### Biaxial strain in the (0001) plane as a route to a target in-plane stress in Hf2CN (R-3m)

Calculations with MACE-MPA-0 in MACE serve to find the biaxial strain in the (0001) plane that brings the in-plane stress of Hf2CN (R-3m) to 2.4 GPa, to within 0.6 GPa. Calculations are available only at -1, -0.5, +0.5 and +1 %, so the answer must be chosen from these settings.

At -1 %, the starting point, the result is -5.9 GPa. Because more stretching needs more tensile stress, a value that is too low calls for a move to -0.5 %. That setting gives -2.9 GPa. A linear estimate from the last two results puts the target at about +0.38 %, so the run is made at +0.5 %, the closest setting available, and gives 2.8 GPa. The target of 2.4 GPa is thereby reached within the tolerance, after three runs in total.